Our target is a volume per atom of 23.950 Å³, with a tolerance of 0.300 Å³. The candidates are 13 crystals that contain silicon. We compute their volumes per atom one by one with GFN1-xTB in tblite 0.8.0. For all candidates, the mean atomic mass is known in advance. The values are as follows.

```
candidate    structure  mean atomic mass (u)
Si3Ge4Sn          P3m1                    62
Si3Sn             Fmm2                    51
TaSi3Ge4          Amm2                    69
Si5Ge2Sn            Cm                    51
Si3Ge               P3                    39
Si2Sn3             R3m                    82
SiGe              Pmma                    50
Si5Ge2PbC4        Pmm2                    45
Si3Ge5Sn4           Cm                    77
Si5Ge4SnC2          Cm                    48
Si8GeSn6C         Amm2                    64
Si3Ge4Sn    I2_12_12_1                    62
Si3GeSn2            Cm                    66
```

Among crystals that contain silicon, a higher mean atomic mass mostly goes with a larger volume per atom. This is known from earlier results. It helps us choose the next candidate.

Step 1: calculate Si5Ge4SnC2. The result is 18.959 Å³.

The result falls short of the target. The next candidate should have a higher mean atomic mass. We take Si3GeSn2, whose mean atomic mass is 66 u, and obtain 25.474 Å³.

That value is too high. A lower mean atomic mass should help, so we try Si3Ge4Sn (P3m1) (62 u). The result is 24.220 Å³.

The value matches the target within the tolerance. This crystal is the one sought, found after three runs.